**Finding the biaxial strain in the (10-10) plane that gives Cs2PtC2 (P-3m1) a chosen minimum direct gap**

The aim is to find the biaxial strain in the (10-10) plane at which Cs2PtC2 (P-3m1) has a minimum direct gap of 2.510 eV, to within 0.020 eV. Each trial setting is calculated with GLLB-SC using GPAW. The structures were not relaxed with the method used for these calculations. They come from an earlier relaxation with r2SCAN. Runs are available at -2.25, -1.5, -0.75 and 0 % and at no other settings.

The first run, at 0 %, gives 2.733 eV. With the first run at a limit of the range and its value too high, the remaining choices all lie on one side. The run at -0.75 % yields 2.612 eV. Fitting a straight line through the last two runs, we expect the target near -1.38 %. The closest setting available is -1.5 %, and there the result is 2.500 eV. The result is close enough to the target of 2.510 eV, and no further runs are needed.